How to set the biaxial strain in the (0001) plane so that GeO2 (P3_221) reaches a chosen density

We want the biaxial strain in the (0001) plane at which GeO2 (P3_221) has a density of 4.060 g/cm³, give or take 0.009 g/cm³. The runs below use LAK in VASP 6.6.1. For this one, runs can be done at 0, +1, +2 and +3 % and nowhere in between.

The run at 0 % is the starting point, and it yields 4.180 g/cm³.

The value so far is too high. Since stretching a crystal usually lowers its density, the next setting to try is +1 %, and that gives 4.121 g/cm³.

Drawing a straight line through the last two points puts the target near +2.0 %. The closest setting I can use is +2 %, and it gives 4.061 g/cm³.

The result is within the tolerance around the target, which ends the search after three runs.